## Finding the biaxial strain in the (001) plane that gives InP (zinc blende) the minimum direct gap we want

Our goal here is a minimum direct gap of 0.644 eV for InP (zinc blende), within 0.004 eV. We vary the biaxial strain in the (001) plane and calculate each setting with AM05 in ABINIT 10.8.3. We don't relax the structures in these runs. That step uses PBEsol, a different method, and happens first. Here the calculations cover -0.75, 0, +0.75 and +1.5 % and no other settings.

Our first try is at +1.5 %, and it comes out at 0.473 eV.
Starting at an end of the range, we get a value that is too low. That leaves one direction to search in. 0 % comes next and gives 0.641 eV.
That falls inside the tolerance around the target, and we are done after two runs.